Search among 10 crystals of space group Pmmm for a shear modulus of 54.68 GPa within 2.00 GPa, calculating one candidate at a time with SevenNet-l3i5 in SevenNet. Mean nearest-neighbour distance for each candidate, from earlier calculations:

| candidate | mean nearest-neighbour distance (Å) |
|---|---|
| HfV3O8 | 1.9557 |
| FeCoAuPd | 2.6845 |
| KNaNbVO6 | 2.0976 |
| MnFeCo2Ni2Pd2 | 2.5573 |
| Al8Co6CuPt | 2.4790 |
| Cd3Ni3Au2 | 2.7660 |
| Mg2Cd2TeS3 | 2.7088 |
| HfTa3O8 | 2.0377 |
| HfNb3O8 | 2.0563 |
| HfSiGeSnO8 | 1.9433 |

The choice is guided by earlier results for crystals of space group Pmmm: where the mean nearest-neighbour distance is larger, the shear modulus is mostly lower. First candidate: MnFeCo2Ni2Pd2, shear modulus 69.68 GPa. This is too high, so a crystal with a larger mean nearest-neighbour distance is taken next: Cd3Ni3Au2, whose mean nearest-neighbour distance is 2.7660 Å. It gives 30.97 GPa. Linear estimate from the last two results: mean nearest-neighbour distance about 2.6382 Å. Closest remaining is FeCoAuPd, at 2.6845 Å, giving 55.13 GPa. That meets the target. The search ends with this crystal after three runs.